**Determination of the strain along [001] under uniaxial stress that yields a prescribed minimum direct gap in CaCO3 (Pnma)**

For CaCO3 (Pnma), the strain along [001] under uniaxial stress giving a minimum direct gap of 4.67 eV within 0.01 eV is searched for, using PBE as implemented in VASP. The settings considered here are restricted to -2, -1, 0, +1 and +2 %.

Starting at 0 %, the calculation gives 4.71 eV. As the value lies above the target and one run alone does not indicate the trend, +1 % is tried next, giving 4.69 eV. From a straight line through the two most recent results, the target is expected at about +2.0 %. The run is made at +2 %, the nearest available setting, and gives 4.67 eV. The result is therefore sufficiently close to the target of 4.67 eV, and no further runs were needed.